**Defect formation energy as the selection criterion among helium interstitials**

This search looked for a defect formation energy of 2.83 eV, within 0.10 eV, among 11 helium interstitials. The defect formation energy was computed candidate by candidate with PBEsol in the unnamed plane-wave code. Each candidate's maximum shift of a host atom, as obtained in earlier calculations, is given in the following table.

```
candidate,crystal structure,defect,max. shift of a host atom (Å)
ThAu2,P6/mmm,"He interstitial, cell of 37 atoms",0.34
GaAlSb2,P3m1,"He interstitial, cell of 37 atoms",0.04
AgPd2Sn,P4/mmm,"He interstitial, cell of 33 atoms",0.23
Rh3Si2,P-3m1,"He interstitial, −1% biaxial strain in the (0001) plane, cell of 31 atoms",0.04
MoN,P6_3mc,"He interstitial, cell of 33 atoms",0.13
Cd2SeS,I-42d,"He interstitial, cell of 41 atoms",0.09
Nb3S4,P6_3/m,"He interstitial, cell of 29 atoms",0.00
Sc4Ir7Si6,Im-3m,"He interstitial, cell of 35 atoms",0.62
PaNa3F8,I4/mmm,"He interstitial, cell of 25 atoms",0.03
Na3InP2O8,C2/m,"He interstitial, cell of 43 atoms",0.11
ThLuAl6,P-6m2,"He interstitial, cell of 25 atoms",0.34
```

The choice of candidates followed a trend seen in earlier results for helium interstitials: where the maximum shift of a host atom was larger, the defect formation energy was mostly higher as well.

The first calculation, for the He interstitial in ThLuAl6, returned 2.95 eV. Above target, so the search moved to a smaller maximum shift of a host atom: the He interstitial in AgPd2Sn (0.23 Å) gave 2.90 eV. The match was found here, after two runs.